Calculations with HSE06 in VASP were made, one candidate at a time, to find which of 11 crystals of space group R3m reached a band gap of 0.98 eV, within 0.20 eV.

Before the search, the volume per atom of every candidate was available from earlier work, and these values were tabulated as follows.

| candidate | volume per atom (Å³) |
|---|---|
| BaTiO3 | 12.918 |
| CuSiAsS | 19.214 |
| MgSc2O4 | 12.185 |
| ZnAlPSe | 21.625 |
| InCdSbSe | 32.230 |
| ZnAlAsSe | 22.939 |
| AlBN2 | 8.127 |
| ZnAl4As4S | 22.336 |
| ZnAlSbSe | 26.391 |
| GaHgSbS | 27.536 |
| AlHgSbSe | 29.274 |

Earlier results for crystals of space group R3m showed that those with a larger volume per atom mostly had a smaller band gap, and this guided the choice of candidates. First, AlBN2 was calculated, with a result of 4.47 eV. The value exceeded the target, and ZnAlAsSe, whose volume per atom of 22.939 Å³ was larger, was calculated next. It gave 2.38 eV. To bring the value down, the search moved to a larger volume per atom: AlHgSbSe, with 29.274 Å³, gave 0.53 eV. A straight line through the last two results placed the target at a volume per atom of about 27.733 Å³. Of the remaining candidates, GaHgSbS came nearest, with 27.536 Å³, and gave 0.27 eV. With GaHgSbS, the value moved further from the target, against expectation. This indicated that other factors besides the volume per atom played a part, and the search continued. Since the result was too low, the next candidate was chosen with a smaller volume per atom. This was ZnAlSbSe (26.391 Å³), which gave 0.95 eV. After five runs, ZnAlSbSe was found to meet the target with 0.95 eV.